This section searches 12 crystals that contain tantalum for a maximum zone-centre phonon frequency without LO shift of 881.0 cm⁻¹ within 10.0 cm⁻¹, calculating one candidate at a time with MACE-MPA-0+D3(BJ) in MACE.

The mean nearest-neighbour distance of each candidate is known from earlier calculations and is listed in the following table.

```
candidate	mean nearest-neighbour distance (Å)
Ba2TaGaN4 (P4mm)	2.15
Li2TaVO6 (R-3)	1.92
TaGaPb2N4 (P4mm)	2.09
YTaO4 (P2_1)	2.04
Sc2TaNbO8 (I-4)	1.95
Rb2TaNbO6 (Pm)	2.11
LaTaSn2O6 (C2/m)	2.10
Li2TaPO6 (R-3)	1.80
CaTaBiO6 (F-43m)	2.08
TaFeSb (half-Heusler)	2.54
TaNbN2 (Imm2)	2.21
Na2TaNbO6 (R3)	2.02
```

Within crystals that contain tantalum, those with a larger mean nearest-neighbour distance have in earlier results mostly shown a lower maximum zone-centre phonon frequency without LO shift. The next candidate is chosen with this in mind.

1. Starting with TaFeSb, one obtains 206.9 cm⁻¹.
2. Too low a result calls for a smaller mean nearest-neighbour distance. The candidate Li2TaVO6, at 1.92 Å, gives 857.6 cm⁻¹.
3. The result falls short of the target. The next candidate is therefore Li2TaPO6, whose mean nearest-neighbour distance is smaller at 1.80 Å. Its result is 878.2 cm⁻¹.

This is the crystal that was looked for, and the search stops here.